In this part I wanted to find out at which biaxial strain in the (001) plane the in-plane stress of Co2NiSi6 (I4/mmm) reaches 1.947 GPa, within 0.400 GPa. To answer this I ran calculations with PET-OMat-S in UPET 0.3.1. The settings available to me were -2, -1, +1 and +2 %, and no others.

I started at -1 % and got -1.840 GPa. The value so far was too low. Since more stretching needs more tensile stress, I moved to +2 %, which gave 3.448 GPa. From a linear estimate based on the last two runs, the target should be at about +1.1 %. I ran the closest available setting, +1 %, and got 1.721 GPa. That is close enough to the target of 1.947 GPa, and the search ended after three runs.